**Search over pressure for a target volume per atom of Ge2SeS (R-3m)**

This search looked for the pressure that brought the volume per atom of Ge2SeS (R-3m) to 20.704 Å³, within 0.090 Å³, using PBE calculations in SIESTA. The calculations could be set up only at the following settings: 0, 2, 4 and 6 GPa.

The first run, at 0 GPa, gave 21.921 Å³. The last value was too high. The next setting, 4 GPa, was taken from the side indicated by the fact that pressure lowers the volume per atom, and the run gave 20.660 Å³. The result matched the target of 20.704 Å³ within the tolerance, and no further runs were made.